## The thickness of a film with (010) faces needed for a target density of states near the Fermi level in Co2Pd4Si3 (Amm2)

This search looks for the thickness of a film with (010) faces at which the density of states near the Fermi level of Co2Pd4Si3 (Amm2) hits 0.658 states/eV per atom to within 0.004 states/eV per atom, using PBEsol as implemented in the unnamed code. Calculations can be done at 5.2, 10.3, 15.5 and 20.6 Å, and at no other setting.

A first calculation at 15.5 Å yields 0.642 states/eV per atom.

That is too low, and a single run does not tell us which way to go, so we make a second run at 10.3 Å. It gives 0.659 states/eV per atom. This is within the tolerance, and the search is complete after two runs.